This search covers 12 crystals that contain tungsten and targets a maximum zone-centre phonon frequency without LO shift of 299.7 cm⁻¹ within 30.0 cm⁻¹. The maximum zone-centre phonon frequency without LO shift is calculated for each candidate in turn, with vdW-DF-cx in SIESTA 5.4.2. We start from the mean nearest-neighbour distance of the candidates, as found in earlier calculations.

| candidate | structure | mean nearest-neighbour distance (Å) |
|---|---|---|
| WMoO6 | P4mm | 1.8261 |
| WO3 | P6/mmm | 1.9106 |
| WMoN2 | Pmm2 | 2.1705 |
| W2MoO9 | Cmmm | 1.9093 |
| WSnO5 | I4mm | 1.8634 |
| HfW3C2 | P6_3/mmc | 2.2826 |
| WMo | Cmme | 2.7257 |
| CrWSe2S2 | P3m1 | 2.4079 |
| InWO4 | Cmmm | 1.9901 |
| WS2 | R3m | 2.4187 |
| WSe3 | P6/mmm | 2.4735 |
| WO3 | ReO3 type | 1.9089 |

Earlier results for crystals that contain tungsten show that those with a larger mean nearest-neighbour distance mostly have a lower maximum zone-centre phonon frequency without LO shift, which guides our choice among them.

WO3 (P6/mmm) comes first, and its maximum zone-centre phonon frequency without LO shift is 978.8 cm⁻¹.

The result is above the target. Next is WMo, with a larger mean nearest-neighbour distance of 2.7257 Å, giving 259.9 cm⁻¹.

Since the value falls short, we try WSe3, whose mean nearest-neighbour distance is smaller at 2.4735 Å. It gives 265.4 cm⁻¹.

The value is too low, and WS2, having a smaller mean nearest-neighbour distance of 2.4187 Å, is therefore examined. It gives 431.4 cm⁻¹.

We stop the search after four runs. Our results indicate a mean nearest-neighbour distance in the range from 2.4187 Å to 2.4735 Å for the wanted crystal, aiming at 299.7 cm⁻¹. None of the candidates not yet tried falls within this window. WSe3's result, 265.4 cm⁻¹, came closest.